The search covers 16 films that contain tellurium, with the goal of an electron affinity of 4.54 eV within 0.06 eV. One candidate at a time is calculated with r2SCAN+rVV10, run in VASP. All crystals were first relaxed with r2SCAN, and the calculations were then performed on the relaxed structures. Earlier calculations provide the band gap for every candidate. These values are collected in the following table.

| candidate | crystal structure | film | band gap (eV) |
|---|---|---|---|
| GeSnTeSe(11-20) | R3m | 8.4 Å | 0.9 |
| ZnHg2Te3(010) | Imm2 | 13.8 Å | 0.9 |
| Hg2TeSe(11-20) | R3m | 9.1 Å | 0.9 |
| InTlTe2(101) | I4/mcm | 10.9 Å | 1.1 |
| PdTeSe(11-20) | P3m1 | 3.9 Å | 0.7 |
| MgHg2Te3(100) | I-4m2 | 9.2 Å | 1.3 |
| CdTe(10-10) | wurtzite | 11.9 Å | 1.6 |
| GeSb2Te2Se2(10-11) | R-3m | 10.6 Å | 0.2 |
| Mg2TeSe(11-20) | – | 8 Å, Te at the surface | 3.2 |
| Cd5TeSe2S2(100) | I-4m2 | 8.6 Å | 1.5 |
| MgTe(11-20) | wurtzite | 11.4 Å | 3.3 |
| PbTe(110) | rock salt | 9.1 Å | 1.2 |
| Cd2HgTe2S(010) | Imm2 | 8.9 Å | 1.0 |
| RuTe2(001) | Pa-3 | 12.8 Å | 0.5 |
| Cd2TeSe(100) | Pmn2_1 | 6.7 Å | 1.8 |
| Ge2Sb2Te5(010) | Cm | 12.0 Å | 0.6 |

Previous work on films that contain tellurium indicates that a larger band gap usually accompanies a smaller electron affinity. This relation helps decide which candidate to try next. We begin with ZnHg2Te3(010), for which the calculation gives 4.29 eV. As the result falls short of the target, we turn to a crystal with a smaller band gap, namely RuTe2(001) (0.5 eV), which yields 4.54 eV. That value is close enough to the target of 4.54 eV, so this crystal is the one sought.